Identifying a crystal with a specified elastic constant C13 among crystals that contain lead

Among 10 crystals that contain lead, one with an elastic constant C13 of 30.50 GPa within 2.00 GPa is sought. Each candidate is calculated separately using MACE-MPA-0 in MACE.

The following table gives the mean nearest-neighbour distance of every candidate. These values come from earlier calculations.

```
candidate           mean nearest-neighbour distance (Å)
HfAg2PbO4 (P-3m1)                                 2.132
NbSnPb2O6 (P4/mmm)                                2.214
BaPb5 (P6/mmm)                                    3.340
Pb5SeS4 (R-3m)                                    3.023
PbSbAsO6 (P312)                                   1.976
Ge3Sn7Pb2 (P3m1)                                  2.733
CaZr2Pb2 (P4/nmm)                                 3.098
Zn2GePbO6 (R3)                                    1.983
ZnPbS2 (R-3m)                                     2.697
ZnPb6Te7 (R-3m)                                   3.206
```

Among crystals that contain lead, a larger mean nearest-neighbour distance has mostly gone together with a lower elastic constant C13 in earlier results, and the choice was made accordingly. The first calculation is for Zn2GePbO6 and gives 108.91 GPa. Because the result is too high, ZnPb6Te7 is calculated next, as its mean nearest-neighbour distance of 3.206 Å is larger. It gives 30.93 GPa. This is the crystal being searched for, and the search ends after two runs.